**How the biaxial strain in its plane changes the band gap of GaIn5Se6 (single layer)**

Our task concerns GaIn5Se6 (single layer). We look for the biaxial strain in its plane at which its band gap is 1.226 eV, within 0.030 eV. The calculations use PBEsol and run in GPAW. Keep in mind that only a few settings are available. They are 0, +1, +2 and +3 %.

We begin at +1 %. The first run gives 1.466 eV. The target is lower than this. With only one run, the direction is unknown. So we also calculate at 0 %, which yields 1.638 eV. A straight line through the two latest points crosses the target at roughly +2.4 %. So we go to +2 %, the nearest setting. This gives 1.297 eV. We moved in the right direction, but not far enough. The next run is further on, at +3 %. It gives 1.134 eV. The search ends without a match. The target is 1.226 eV. It lies between the results for +2 % and +3 %, which are neighbouring settings. Neither result is within the tolerance. +2 % comes closest, with 1.297 eV. By linear interpolation, the target would be reached at about +2.4 %.

Here are all the runs from this text, one per row, in the order they were made.

```
strain (%)	band gap (eV)
1	1.466
0	1.638
2	1.297
3	1.134
```